The aim is to find which of 15 crystals that contain indium has a minimum direct gap of 0.93 eV, within 0.10 eV. The minimum direct gap is calculated for one candidate at a time, with PBE0 in VASP 6.6.1. The structures were not relaxed at the level used here. They were relaxed beforehand with r2SCAN.

The mean atomic mass of each candidate is already known and listed below.

```
candidate          mean atomic mass (u)
Sc4InN5 (Immm)                     36.5
In3BN4 (R-3m)                      51.4
GaIn3N4 (R-3m)                     58.8
Ba3In2O6 (I4/mmm)                  67.1
ScInN2 (P3m1)                      46.9
In3SbAs2 (I-4m2)                  102.7
GaInN2 (P3m1)                      53.1
AlIn5Sb6 (Cm)                     111.0
GaInP2 (R3m)                       61.6
ScInCu2O4 (P2/m)                   43.9
In3P2N (I-4m2)                     70.1
AlIn5N6 (P31m)                     57.1
AlGa2InAs4 (P3m1)                  72.6
In3BiP2 (I-4m2)                   102.6
InAlSb2 (R3m)                      96.3
```

Earlier results for crystals that contain indium show that those with a higher mean atomic mass mostly have a smaller minimum direct gap. This guides the choice of candidates. GaInN2 is calculated first. The result is 2.11 eV. The result is above the target. The next candidate, In3P2N, has a higher mean atomic mass of 70.1 u and gives 0.93 eV. This crystal is therefore the one that was sought.